## The band gap of crystals with the zinc-blende structure: locating a crystal with a wanted value

The task is to find which of 12 crystals with the zinc-blende structure has a band gap of 0.976 eV, within 0.100 eV. For this, the band gap of one candidate after another is calculated with AM05, using Elk. For the relaxation of the crystal structures, which was done before these calculations, PBE had been used. Each candidate has a known mean atomic mass, and these values are listed in the following table.

```
candidate  mean atomic mass (u)
BP                           21
BSb                          66
BeSe                         44
CdS                          72
SnC                          65
AlN                          20
CdTe                        120
BAs                          43
BN                           12
FeN                          35
TaGe                        127
GeSn                         96
```

In earlier results for crystals with the zinc-blende structure, crystals with a higher mean atomic mass mostly showed a smaller band gap. Candidates are therefore picked with this trend in mind.

First, BN is calculated, and a value of 4.300 eV is found. The result lies above the target. For this reason GeSn is taken next, as its mean atomic mass is higher (96 u). A value of 0.000 eV is obtained. A linear estimate from the last two results gives a mean atomic mass of about 77 u for the target. Among those left, CdS is nearest with 72 u. It gives 1.011 eV. Since the result is close enough to the target, 0.976 eV, this crystal is taken as the answer.